The question here is at which strain along [001] under uniaxial stress the band gap of Pb5Se4S (Immm) reaches 0.31 eV, within 0.01 eV, and calculations with PBE in VASP 6.6.1 are used to answer it. At our disposal are runs at the settings 0, +1.2, +2.4 and +3.6 % and at no others, and it is within this set that the answer has to be found.

Starting at +1.2 %, one obtains 0.38 eV.
As the result is too high and one run is not enough to tell the direction, we try +2.4 % next, which gives 0.31 eV.
That is close enough to 0.31 eV, so no further run is needed.